This search sought the strain along [11-20] under uniaxial stress giving MgZnO2 (P3m1) a mean nearest-neighbour distance of 1.9634 Å, within 0.0006 Å. All runs used PBEsol with the unnamed code. Runs were possible only at -3, -1.5, 0, +1.5 and +3 %.

Run 1 was made at 0 % and gave 1.9711 Å. The value so far was too high. Since stretching a crystal usually moves its atoms apart, the next run used −1.5 %, which gave 1.9673 Å. The last two results, joined by a straight line, pointed to about −3.0 %. The nearest setting was −3 %, which gave 1.9635 Å. The result fell inside the tolerance, so no further runs were made. The search took three runs.